Finding the strain along [010] under uniaxial stress at which Ta2O5 (Cmmm) reaches the wanted minimum direct gap

We look for the strain along [010] under uniaxial stress at which Ta2O5 (Cmmm) has a minimum direct gap of 2.989 eV, within 0.009 eV. All runs use PBEsol in CP2K 2026.2. Runs are possible only at -2, -1, 0, +1 and +2 %.

The first result, at -1 %, is 2.853 eV. The value is too low, but a single run cannot tell which way to move. At +1 % we get 2.942 eV. A straight line through the last two runs reaches the target at about +2.1 %. The nearest available setting, +2 %, gives 2.987 eV. The target, 2.989 eV, is met within tolerance. Search complete.